Using PBEsol in VASP 6.6.1, we look through 9 crystals of space group P4/mmm one by one for an effective hole mass of 8.27 mₑ, within 0.05 mₑ. The table below lists the minimum direct gap for each candidate, taken from earlier calculations.

| candidate | minimum direct gap (eV) |
|---|---|
| CsRbPb2Br6 | 1.420 |
| CsNaPb2Br6 | 1.472 |
| CsKPb2I6 | 1.199 |
| KScSn2O6 | 2.250 |
| CsKPb2Br6 | 1.448 |
| K4HI3 | 3.391 |
| CsLiPb2Br6 | 1.500 |
| Ba2LiScO4 | 1.865 |
| La2ScAlS6 | 1.101 |

Previous results for crystals of space group P4/mmm point to a trend: a larger minimum direct gap mostly comes with a larger effective hole mass. The search follows this trend.

1. We start with CsNaPb2Br6, which gives 0.14 mₑ.
2. The value falls short of the target, which points to a larger minimum direct gap. The next candidate is K4HI3, with 3.391 eV, giving 8.24 mₑ.

That makes this the crystal we were after, and the search is complete.